Which of these 16 crystals of space group R-3m reaches a maximum zone-centre phonon frequency without LO shift of 175.6 cm⁻¹ within 20.0 cm⁻¹? Running them in turn with PET-OMat-S in UPET.

Known mean atomic mass for each candidate:

\begin{tabular}{lr}
\hline
candidate & mean atomic mass (u) \\
\hline
Ta4W3 & 182.2 \\
MgSnTe2 & 99.6 \\
Cu6Au & 82.6 \\
CoCuSi4 & 39.1 \\
CoNi6Pd & 64.7 \\
TaNbCN & 75.0 \\
Al3Co2Ni2 & 45.2 \\
MgTi & 36.1 \\
Sr3Mn2O8 & 38.5 \\
AlGaAg & 68.2 \\
PrY & 114.9 \\
Cu5Ir & 85.0 \\
HgPb3S4 & 118.8 \\
CoNiSi2Ge2 & 53.2 \\
Li2Zn4NiPt & 66.1 \\
GdTaP2Cl2 & 78.5 \\
\hline
\end{tabular}

We pick using a trend seen before in crystals of space group R-3m. Those with a higher mean atomic mass mostly have a lower maximum zone-centre phonon frequency without LO shift. The trend is not assumed beyond crystals of space group R-3m.

1. First candidate: CoNi6Pd. Maximum zone-centre phonon frequency without LO shift: 253.1 cm⁻¹.
2. The value is too high. With a higher mean atomic mass of 78.5 u, GdTaP2Cl2 is next and gives 360.6 cm⁻¹.
3. GdTaP2Cl2 moved away from the target, against the rule of thumb. So mean atomic mass is not all that counts. Search continues. Over target, so higher mean atomic mass next. Candidate PrY, mean atomic mass 114.9 u. Result: 103.0 cm⁻¹.
4. Linear estimate for mean atomic mass: 104.6 u. MgSnTe2 is closest among those left, with 99.6 u. Value 190.2 cm⁻¹.

This crystal is the one we wanted. Search done after four runs.